# On the dependence of the mean nearest-neighbour distance of Bi2TeSe2 (R-3m) on share of Se replaced by S

The question taken up next concerns Bi2TeSe2 (R-3m): which share of Se replaced by S gives it a mean nearest-neighbour distance of 2.853 Å, to within 0.002 Å? It is settled by calculations with SevenNet-l3i5+D3(BJ) in SevenNet 0.13.0. Calculations are available at 0, 25, 50, 75 and 100 % and at no other settings.

We begin at 0 %, where the calculation yields 2.950 Å. Too high a value from the first run, made at the end of the available range, leaves only one direction open. The next run therefore uses 25 % and gives 2.905 Å. Drawing a straight line through the two latest points, one expects the target at roughly 54 %. At 50 %, the nearest setting available, the calculation gives 2.895 Å. Still short of the target after a step in the correct direction, the search continues at 75 %, which gives 2.854 Å. Here the result agrees with the target of 2.853 Å to within the tolerance, and the search closes after four runs.